Calculations with PBEsol in GPAW 26.7.0 are used to answer one question: at which share of Ge replaced by Sn does SiGe (Cm) reach a lattice parameter c of 11.29 Å, within 0.06 Å? The available settings are limited to 0, 33.3, 66.7, 83.3 and 100 %. Other settings cannot be computed.

Our first run is at 66.7 %. It yields 11.70 Å. The result is too high, but one point alone does not show the direction. A second run at 0 % gives 11.11 Å.

From the last two points, a straight line predicts the target at roughly 20 %. At 33.3 %, the nearest available setting, we get 11.41 Å. The search ends without a match. The results for 0 % and 33.3 % bracket 11.29 Å, yet neither falls within the tolerance. We keep 33.3 % as the closest, at 11.41 Å. A linear estimate places the target near 20 %.